Worked example: choosing from films that contain tellurium by electron affinity

The task is to find, among 10 films that contain tellurium, a crystal whose electron affinity is 4.019 eV within 0.030 eV. Each candidate is calculated in turn with TPSS, using VASP 6.6.1. Before these calculations were made, each structure was relaxed using PBE.

Earlier calculations have provided the band gap for every candidate. These are collected in the following table.

```
candidate	crystal structure	film	band gap (eV)
Zn2TeSe(11-20)	P3m1	8.4 Å	2.0
Ge2BiSbTe5(010)	Cm	12.3 Å	0.7
Mg5TeSe3S(100)	Imm2	4.3 Å	2.8
Ge2SnTe3(010)	Cm	8.6 Å	0.7
ZnHg2Te3(100)	Imm2	9.1 Å	1.0
ZnTe(11-20)	wurtzite	8.7 Å	2.2
Pb2TeS(110)	P4/mmm	9.5 Å	0.4
Pb2TeSe(11-20)	R-3m	9.0 Å	1.1
Cd5TeSe4(100)	I-4m2	4.5 Å	1.8
Sb4Te3Se3(010)	C2/m	8.3 Å	1.1
```

Earlier results for films that contain tellurium show that those with a larger band gap mostly have a smaller electron affinity. We use this to guide the choice. Starting with Cd5TeSe4(100), the calculation gives 3.712 eV. Since the value is too low, we choose Pb2TeSe(11-20), with a smaller band gap of 1.1 eV, and obtain 3.670 eV. Contrary to the rule of thumb, Pb2TeSe(11-20) takes us further from the target. Clearly the band gap does not settle the matter alone, and we continue. Since the value is too low, we choose Pb2TeS(110), with a smaller band gap of 0.4 eV, and obtain 4.029 eV. This is the crystal that meets the target of 4.019 eV, and we stop after three runs.